The question addressed here is what strain along [010] under uniaxial stress gives ScInN2 (Cm) a volume per atom of 12.24 Å³, within 0.01 Å³. It is answered by a sequence of PBE calculations in VASP. Calculations are available only at the following settings: -2.25, -1.5, -0.75 and 0 %.

The first run, at 0 %, gives 12.29 Å³.

So far the result is too high. It is known that stretching a crystal usually gives it more volume. The search therefore moves to -0.75 %, which yields 12.24 Å³. With this result inside the tolerance, the search is complete after two runs.